### Target bulk modulus of AlN (wurtzite): search over share of N replaced by P

At which share of N replaced by P does the bulk modulus of AlN (wurtzite) reach 93.8 GPa, within 5.0 GPa? Calculations with PET-OMAD-S in UPET answer this. Runs are possible only at the following settings: 0, 16.7, 66.7, 83.3 and 100 %.

The search starts at 100 %, with a result of 82.3 GPa. Run one, at the limit of the range, gave too low a value, which leaves the settings on one side. Of these, 83.3 % is next and yields 94.1 GPa. The result is within the tolerance, and the search stops. An interpolation between runs gives about 83.7 % for exactly 93.8 GPa.